Screening crystals of space group Immm that contain oxygen for a crystal with a given shear modulus

Target: a shear modulus of 117.5 GPa, with a tolerance of 3.0 GPa. Candidates: 12 crystals of space group Immm that contain oxygen. Each is calculated in turn with SevenNet-l3i5 in SevenNet 0.13.0.

The table below lists the mean nearest-neighbour distance for each candidate, taken from earlier calculations.

| candidate | mean nearest-neighbour distance (Å) |
|---|---|
| Na2CrO2 | 2.155 |
| Ta3CrO8 | 2.013 |
| HfTiV2O8 | 1.964 |
| Nb3CrO8 | 2.021 |
| HfSiSn2O8 | 1.927 |
| TiSiSn2O8 | 1.891 |
| Si3SnO8 | 1.812 |
| HfSi3O8 | 1.815 |
| Mo3PbO8 | 2.020 |
| Ti2NbWO8 | 1.998 |
| Ru3WO8 | 1.947 |
| Hf2SiGeO8 | 1.881 |

We choose candidates with one rule in mind: in earlier results for crystals of space group Immm that contain oxygen, those with a larger mean nearest-neighbour distance mostly had a lower shear modulus. The calculation for Si3SnO8, our first candidate, gives a shear modulus of 136.1 GPa. That result is too high, so a crystal with a larger mean nearest-neighbour distance comes next: Hf2SiGeO8, whose mean nearest-neighbour distance is 1.881 Å. It gives 115.6 GPa. The value is within the tolerance, so the search ends with this crystal after two runs.